**Finding the share of Mg replaced by Zn that gives Mg3As2P4 (P-43m) a chosen mean nearest-neighbour distance**

For Mg3As2P4 (P-43m), which share of Mg replaced by Zn gives a mean nearest-neighbour distance of 2.4925 Å? Within 0.0030 Å is close enough. Calculations with LDA in VASP will tell. We can only run the calculations at 0, 33.3, 66.7 and 100 %.

At 100 %, the starting point, the value is 2.4271 Å. Starting at an extreme setting gave a value that was too low. Only one direction is now open. The next run uses 33.3 % and returns 2.4561 Å.

That step went the right way but not far enough. We go further, to 0 %. This gives 2.4941 Å. This is within the tolerance, so the search ends. Between the runs, interpolation gives about 1.4 % for exactly 2.4925 Å.

For reference, the runs are set out below in the order in which they were done.

```
share replaced (%)	mean nearest-neighbour distance (Å)
100	2.4271
33.3	2.4561
0	2.4941
```